Tuning the lattice parameter c of Ge2Sn2Se3S (Pm) by pressure

For Ge2Sn2Se3S (Pm), the pressure is varied until the lattice parameter c is within 0.0200 Å of 10.9343 Å. The runs use r2SCAN+rVV10 in VASP. Only the following settings can be computed: 0, 1.5, 3 and 4.5 GPa.

Starting at 0 GPa, the result is 11.1583 Å. So far the result is too high. It is known that pressure usually shortens the lattice parameters. This points to 3 GPa as the next setting, and it gives 10.8578 Å.

The next run is placed at 1.5 GPa, between 0 GPa and 3 GPa, whose results enclose the target. It gives 10.9768 Å. The target of 10.9343 Å lies between the results for the neighbouring settings 1.5 GPa and 3 GPa. Neither result is within the tolerance, so the search ends without a match. The closest is 1.5 GPa at 10.9768 Å, and linear interpolation places the target near 2.0 GPa.

Runs described in this section are collected below in the order they were carried out.

```
pressure (GPa)	c (Å)
0	11.1583
3	10.8578
1.5	10.9768
```